Target minimum direct gap in crystals that contain nitrogen

Which of 13 crystals that contain nitrogen has a minimum direct gap within 0.10 eV of 4.96 eV? Candidates are calculated one by one with LDA in CP2K. Earlier calculations give the volume per atom for every candidate, as shown in the following table.

| candidate | volume per atom (Å³) |
|---|---|
| AlBN2 (Pmc2_1) | 7.8 |
| Y5InN6 (C2/m) | 13.7 |
| ScAl2GaN4 (P3m1) | 11.3 |
| Sc3InN4 (Pmm2) | 13.2 |
| Al2B3PN4 (Cm) | 10.7 |
| Mg3NF3 (Pm-3m) | 10.5 |
| Al4GaBN6 (Cm) | 9.6 |
| YSc3GaN5 (R3m) | 11.1 |
| Sc3InN4 (I4/mmm) | 11.3 |
| Sc4GaN5 (R-3m) | 10.6 |
| Y2GaInN4 (Pm) | 15.2 |
| In2BN3 (P3m1) | 12.1 |
| Sc2AlN3 (P-3m1) | 9.9 |

The candidates are crystals that contain nitrogen. For such crystals that contain nitrogen, earlier results link a larger volume per atom with a smaller minimum direct gap in most cases. The choice relies on this link.

Starting with YSc3GaN5, the result is 1.08 eV. Below target. Next is AlBN2, chosen for its smaller volume per atom (7.8 Å³), with the result 4.91 eV. With this result the target of 4.96 eV is met, and the search stops after two runs.